### Finding a crystal with a given density of states near the Fermi level among films that contain silicon

Here is the question. Which of these 12 films that contain silicon has a density of states near the Fermi level of 0.758 states/eV per atom, within 0.020 states/eV per atom? We calculate the density of states near the Fermi level one candidate at a time, with PBE in VASP.

From earlier calculations, we already know the mean nearest-neighbour distance of each candidate. Here they are.

| candidate | crystal structure | film | mean nearest-neighbour distance (Å) |
|---|---|---|---|
| CoNiRuSi6(100) | Imm2 | 5.7 Å | 2.33 |
| La2GaCo2Si(100) | – | 8 Å, Ga at the surface | 2.48 |
| Ni3Si2Ge(100) | – | 8 Å, Ge at the surface | 2.32 |
| CoMoSi(100) | Pnma | 9.1 Å | 2.35 |
| Ni2RuSi6(100) | I4/mmm | 3.9 Å | 2.33 |
| WSi2(001) | – | 8 Å, Si at the surface | 2.56 |
| AlW2Si3(110) | P4mm | 6.9 Å | 2.58 |
| Ti5Al2Si8(010) | – | 10 Å, Al at the surface | 2.53 |
| NiPtSi2(100) | Pmn2_1 | 8.8 Å | 2.33 |
| TiIrSi2(100) | Pmn2_1 | 5.9 Å | 2.47 |
| Ni2SiGe(100) | P2_1 | 4.7 Å | 2.36 |
| NiIrSiGe(100) | Pmn2_1 | 5.3 Å | 2.34 |

Among films that contain silicon, earlier results link the two properties. A larger mean nearest-neighbour distance mostly comes with a higher density of states near the Fermi level. That guides the next choice.

First up is NiIrSiGe(100), which gives 0.496 states/eV per atom. The result is too low, so the next mean nearest-neighbour distance should be larger. TiIrSi2(100) has 2.47 Å. It gives 0.624 states/eV per atom. The value is below the target. Next comes a crystal with a larger mean nearest-neighbour distance: Ti5Al2Si8(010), at 2.53 Å. Its result is 0.622 states/eV per atom. With Ti5Al2Si8(010), we got further from the target. The rule of thumb did not hold here. The mean nearest-neighbour distance clearly is not the whole story. We fell short. So we pick AlW2Si3(110), which has a larger mean nearest-neighbour distance of 2.58 Å. The result is 0.745 states/eV per atom. That result falls inside the tolerance. The search ends here with this crystal, after four runs.